### Finding a crystal with a target density among crystals of three elements

This search goes through 13 crystals of three elements to find one whose density is 2.9 g/cm³, within 0.2 g/cm³. Candidates are run one at a time with PBE in the unnamed code.

For every candidate, the mean atomic mass is known beforehand and given below.

```
candidate,structure,mean atomic mass (u)
CuScO2,P6_3/mmc,35
Na6ZnSn2,C2/m,49
Al3InO6,R3,29
Ga2TeS2,P1,66
TaNb3N4,C2,64
GePb2C,P-4m2,125
RbTaO3,cubic perovskite,63
NiPdSn2,Pmc2_1,101
InNi2Sb,P2_1,88
ScHf2V,Pmm2,113
Zn3CdSe4,P3m1,78
NiIrW2,Pmmm,155
AlInAs2,Pmn2_1,73
```

In earlier results for crystals of three elements, the density has mostly been higher where the mean atomic mass is higher, so the mean atomic mass serves as a guide for picking candidates.

The first candidate is NiPdSn2, and its density comes out as 9.0 g/cm³. The result is above the target. We move to a crystal with a lower mean atomic mass, Na6ZnSn2 at 49 u, and obtain 2.8 g/cm³. Its result is within the tolerance, so the search stops here with this crystal as the answer.